LAK calculations in VASP 6.6.1 locate the strain along [010] under uniaxial stress that gives Al2Ru (Fddd) a volume per atom of 13.866 Å³, within 0.010 Å³. The setup permits calculations at -1.5, -0.75, 0, +0.75 and +1.5 % and at no other settings.

Starting at +0.75 %, the result is 14.074 Å³. The current result is too high, and stretching a crystal usually gives it more volume. The search therefore tries 0 % next and obtains 14.002 Å³.

The linear estimate from the last two runs puts the target near -1.42 %. We run the closest setting, -1.5 %, and get 13.861 Å³. This is close enough to 13.866 Å³ to meet the tolerance, so no further runs follow.